Which of 14 sheets that contain niobium has a work function of 5.510 eV, within 0.040 eV? We calculate the work function for one candidate at a time with PBEsol in the unnamed code. For each candidate, earlier calculations supply the mean nearest-neighbour distance, shown in the table that follows.

```
candidate   mean nearest-neighbour distance (Å)
ZrNbSnSe6                                  2.62
NbO2                                       2.06
NbW2Se3S3                                  2.44
Ta3NbS8                                    2.46
NbTeSe                                     2.64
NbSnS4                                     2.49
NbWTe4                                     2.73
NbWS4                                      2.41
Nb2W2MoS10                                 2.40
TaNb3S8                                    2.45
HfNbTe2SeS                                 2.62
NbMoTe4                                    2.73
Nb3SnS8                                    2.47
NbSn3S8                                    2.52
```

Among sheets that contain niobium, a larger mean nearest-neighbour distance mostly goes with a smaller work function, according to earlier results. The search uses this to choose among the candidates.

We start with Nb2W2MoS10, which gives 5.867 eV. Too high, so we turn to NbSnS4, whose mean nearest-neighbour distance of 2.49 Å is larger. It gives 5.685 eV. The result lies above the target. We move to a larger mean nearest-neighbour distance and take ZrNbSnSe6 (2.62 Å), which yields 5.471 eV. With this result, the crystal matches the target, and the search finishes.